## Tuning the in-plane stress of YNiBi (half-Heusler) by biaxial strain in the (001) plane

We look for the biaxial strain in the (001) plane that brings the in-plane stress of YNiBi (half-Heusler) to −3.388 GPa, to within 0.600 GPa, calculating with PBEsol in VASP. Only the settings -3, -1.5, +1.5 and +3 % were available for the calculations.

The search begins at +1.5 %, with a result of 2.893 GPa.

The value so far is too high. Since more stretching needs more tensile stress, the next setting should lie on the side that corrects this, so we try −3 %, which gives −7.186 GPa.

A straight line through the last two runs reaches the target at about −1.3 %. The nearest available setting is −1.5 %, which gives −3.343 GPa.

The result is within the tolerance, so the search is complete after three runs in total.

The table below lists all the runs described above, in the order in which they were made.

| strain (%) | in-plane stress (GPa) |
|---|---|
| 1.5 | 2.893 |
| −3 | −7.186 |
| −1.5 | −3.343 |